The aim is to find, among 11 crystals of space group Pm, one with a band gap of 1.4 eV (tolerance 0.1 eV). Each candidate is calculated in turn with PBEsol+D3 in SIESTA. Each candidate already has a calculated volume per atom from earlier work. These are the values:

```
candidate     volume per atom (Å³)
SiGe3Sn2N8                  13.385
GaInSbP                     26.945
SnH5CI2BrN2                 18.318
MgZn2CdO4                   13.204
Cd2HgTe3                    33.541
Bi2Sb2Te3Se3                29.740
Mg2ZnCdO4                   12.739
Ge3Sn3N8                    14.379
AlGaIn2As4                  25.345
ZnCd4HgTe6                  32.529
ZnCd2Te3                    31.494
```

In crystals of space group Pm, the volume per atom and band gap have mostly moved in opposite directions in earlier results: a larger volume per atom, a smaller band gap. That is used to pick the next candidate.

I started with Cd2HgTe3. Result: 0.3 eV. Since the value is too low, a smaller volume per atom is needed. MgZn2CdO4, with 13.204 Å³, gives 0.9 eV. Below target, so the next candidate has a smaller volume per atom: Mg2ZnCdO4 at 12.739 Å³. It gives 1.4 eV. This crystal meets the target within the tolerance. Total: three runs.